We look for the strain along [1-100] under uniaxial stress that brings the mean nearest-neighbour distance of HfMoN2 (P-6m2) to 2.191 Å, to within 0.001 Å, calculating with PBE in VASP 6.6.1. Only the settings -3, -2, -1 and 0 % were available for the calculations.

We start at 0 %, which gives 2.211 Å.

The value so far is too high. Since stretching a crystal usually moves its atoms apart, the next setting should lie on the side that corrects this, so we try -1 %, which gives 2.201 Å.

From the last two runs, a linear estimate gives about -2.0 %. We take the nearest available setting, -2 %, and obtain 2.192 Å.

That is close enough to the target of 2.191 Å, and the search stops after three runs.